To find the biaxial strain in the (111) plane that brings the mean nearest-neighbour distance of Si (diamond) to 2.322 Å within 0.002 Å, runs with PBEsol in Quantum ESPRESSO are made at several settings. Runs could be performed at -2, -1, 0, +1 and +2 % and at no other settings.

The first run, at +1 %, gives 2.353 Å. Here the value was too high, and stretching a crystal usually moves its atoms apart. The next setting chosen on that basis was 0 %, giving 2.352 Å. Going further in the same direction, a run at -1 % gives 2.336 Å. A straight line through the last two runs reaches the target at about -1.9 %. The nearest available setting is -2 %, which gives 2.322 Å. That result is within the tolerance, and no further runs were needed.